The runs below search for the biaxial strain in the (100) plane that gives TiO2 (P4_2/mnm) a strain normal to the plane of 1.407 %, allowing 0.300 % either way. They were done with PBE in CP2K. The data set contains runs for -2.4, -1.2, +1.2 and +2.4 %, and for no other settings.

The first setting tried is +2.4 %, and the result is −2.922 %. The value so far is too low. Since a crystal that is stretched in a plane usually gets thinner across it, the next run uses +1.2 %, which gives −1.524 %. A straight line through the last two runs reaches the target at about −1.3 %. The nearest available setting is −1.2 %, which gives 1.519 %. That lies close enough to the target of 1.407 %, so no further runs are needed.